Adjustment of pressure for a prescribed minimum direct gap of KLiTa2O6 (R32)

The pressure at which the minimum direct gap of KLiTa2O6 (R32) comes to 2.81 eV, within 0.01 eV, is sought. Calculations were performed with PBE in CP2K 2026.2. All calculations were performed on structures previously relaxed with PBEsol. No settings other than 0, 2, 4 and 8 GPa were considered in the calculations.

At 4 GPa, the first run yields 2.73 eV. The result lies below the target. To find the direction, a second run is performed at 0 GPa, which yields 2.61 eV. By a linear estimate from the last two runs, the target lies at about 6.7 GPa. The run is made at the nearest available setting, 8 GPa, and gives 2.81 eV. The target 2.81 eV is thereby reached within the tolerance, and no further runs were made.